The aim is to find a crystal among 9 crystals that contain titanium whose maximum atomic spin moment is 0.80 μB, accurate to 0.08 μB. Candidates are run one at a time with PW91 in FLEUR MaX-R8.1. Structures were not relaxed in these runs but taken from a prior relaxation with PBEsol.

From previous calculations, the density of states near the Fermi level of each candidate is as follows.

\begin{tabular}{lr}
\hline
candidate & DOS within 0.2 eV of the Fermi level (states/eV per atom) \\
\hline
TiCrN2 (P4/mmm) & 0.338 \\
TiAu (CsCl type) & 1.280 \\
TiVCN (P3m1) & 0.795 \\
TiMnSi2 (Pmn2\_1) & 0.532 \\
TiFe2BiO6 (R3) & 0.730 \\
TiAu2 (I4/mmm) & 0.565 \\
TiVO4 (Cmmm) & 0.464 \\
La2TiFeO6 (P4/mmm) & 0.398 \\
ZrTi2VN4 (P2/m) & 0.423 \\
\hline
\end{tabular}

Previous results for crystals that contain titanium point to a trend: a higher density of states near the Fermi level mostly comes with a smaller maximum atomic spin moment. The search follows this trend.

The search begins with TiAu2, giving 0.28 μB. The value falls short of the target, which points to a lower density of states near the Fermi level. The next candidate is ZrTi2VN4, with 0.423 states/eV per atom, giving 0.93 μB. From a straight line through the last two results, the density of states near the Fermi level we want is about 0.451 states/eV per atom. The nearest remaining candidate is TiVO4 (0.464 states/eV per atom), giving 0.83 μB. That matches the target of 0.80 μB, and the search stops after three runs.